**Screening crystals that contain nickel for a target shear modulus**

In this example we search 10 crystals that contain nickel for one with a shear modulus of 106.6 GPa, within 3.0 GPa. Each candidate's shear modulus is calculated in turn with MACE-MPA-0 in MACE.

Earlier calculations provide the following values of the volume per atom for the candidates.

| candidate | structure | volume per atom (Å³) |
|---|---|---|
| Fe2Co3Ni3 | P-4m2 | 11.3 |
| ZnNi12Ge3 | Im-3m | 11.4 |
| Al9Ni | P-6m2 | 15.7 |
| Co2NiIrGe4 | Pm | 14.1 |
| FeCoNi2B4 | Cm | 7.9 |
| Ni4CuAg7Sn4 | Pm | 16.9 |
| Fe2Ni3Pt3 | Cmmm | 13.2 |
| Al3Ni2Cu | P4mm | 12.6 |
| Fe2CoNi | Pmm2 | 11.5 |
| MnCo3Ni3Pt | P-4m2 | 11.8 |

We can use earlier results for crystals that contain nickel here: those with a larger volume per atom mostly have a lower shear modulus, so this guides the choice.

1. We start with Fe2CoNi, whose shear modulus comes out as 57.3 GPa.
2. We are below the target, so we go to FeCoNi2B4, whose volume per atom is smaller at 7.9 Å³. This gives 119.4 GPa.
3. The result is above the target, so the next candidate should have a larger volume per atom. We choose Fe2Co3Ni3, with 11.3 Å³, and get 87.1 GPa.

It is worth pausing to see why we stop here. The guiding rule, together with what we have calculated, tells us that volume per atom ought to lie between 7.9 Å³ and 11.3 Å³. When we check the remaining candidates, none of them does. The best result we obtained was for FeCoNi2B4, at 119.4 GPa, after three runs in all.